# Crystals that contain lithium with a given maximum zone-centre phonon frequency without LO shift

Which of 13 crystals that contain lithium has a maximum zone-centre phonon frequency without LO shift of 280.86 cm⁻¹, within 20.00 cm⁻¹? The maximum zone-centre phonon frequency without LO shift is calculated with CHGNet 0.3.0 in the chgnet package, one candidate at a time. Earlier calculations give the mean nearest-neighbour distance of each candidate, listed below.

```
candidate      structure  mean nearest-neighbour distance (Å)
LiMg             WC type                                 3.07
Li2TiMoO6         P4/mmm                                 2.00
LiZnN       half-Heusler                                 2.13
LiNbFeBiO6            Pm                                 1.95
Li2MoSnO6             R3                                 1.99
LiNbS2          P6_3/mmc                                 2.52
LiMg           CsCl type                                 2.98
LiAu           CsCl type                                 2.71
Li2TaSbO6            R-3                                 2.00
LiBr            wurtzite                                 2.56
Li2TaNbO6            R-3                                 2.01
Li2HfWO6              C2                                 2.00
LiNb2O5             Pnma                                 1.90
```

In earlier results for crystals that contain lithium, those whose mean nearest-neighbour distance is larger mostly have a lower maximum zone-centre phonon frequency without LO shift. The selection follows this rule, restricted to crystals that contain lithium. Li2HfWO6 comes first and gives 743.28 cm⁻¹. The result exceeds the target. Next is LiAu, whose mean nearest-neighbour distance is larger at 2.71 Å, and it gives 194.60 cm⁻¹. Drawing a straight line through the last two results gives a mean nearest-neighbour distance near 2.60 Å. LiBr, with 2.56 Å, is the closest left and gives 272.78 cm⁻¹. With this result the crystal meets the target of 280.86 cm⁻¹, after three runs in all.